Locating the share of Ir replaced by Ni at which Ir (fcc) reached the desired lattice parameter a

For Ir (fcc), the aim was to find the share of Ir replaced by Ni at which the lattice parameter a came to 3.6083 Å, to within 0.0200 Å. This was done by calculations with PBE, using CP2K. Only the settings 0, 25, 75 and 100 % were open to calculation.

The search began at 25 %, where the value came out at 3.8040 Å.

As the result lay above the target and the direction was not yet known, a second run was made at 100 %. This gave 3.5347 Å.

The last two runs, joined by a straight line, pointed to about 80 %. The next run was therefore made at 75 %, the nearest setting available, and gave 3.6219 Å.

This result met the target of 3.6083 Å within the tolerance, which ended the search after three runs.